## Minimum direct gap of crystals that contain oxygen: selection of a candidate

Which of 15 crystals that contain oxygen has a minimum direct gap of 2.990 eV, within 0.200 eV? Candidates are calculated one at a time with r2SCAN+D3(BJ) in GPAW.

The mean atomic mass of each candidate is already known and is listed below.

| candidate | structure | mean atomic mass (u) |
|---|---|---|
| H2O | C222_1 | 6.00 |
| ZnCd2SnO4 | Pm | 59.11 |
| Bi2BrClO2 | Imma | 94.22 |
| SbPO4 | P2_1/m | 36.12 |
| CaH2O2 | P-3m1 | 14.82 |
| RbBe2BO3F2 | R32 | 22.26 |
| SrCaO2 | P-6m2 | 39.92 |
| In2Ge4O11 | P-1 | 40.95 |
| Bi2BrClO2 | P4mm | 94.22 |
| BaO | P4/nmm | 76.66 |
| ZnO | P4_2/mnm | 40.69 |
| Rb2O | antifluorite | 62.31 |
| SiO2 | Fd-3m | 20.03 |
| RuO4 | P-43n | 33.01 |
| ZnSnO2 | Pm | 54.02 |

The choice was guided by earlier results for crystals that contain oxygen, in which a higher mean atomic mass mostly comes with a smaller minimum direct gap.

The search begins with RbBe2BO3F2, which gives 7.036 eV. Since the value is too high, the next candidate should have a higher mean atomic mass. BaO (76.66 u) is chosen and gives 3.961 eV. Too high a value calls for a higher mean atomic mass. The next candidate, Bi2BrClO2 (Imma) with 94.22 u, gives 3.004 eV. The result matches the target of 2.990 eV, so this is the crystal sought. The search took three runs.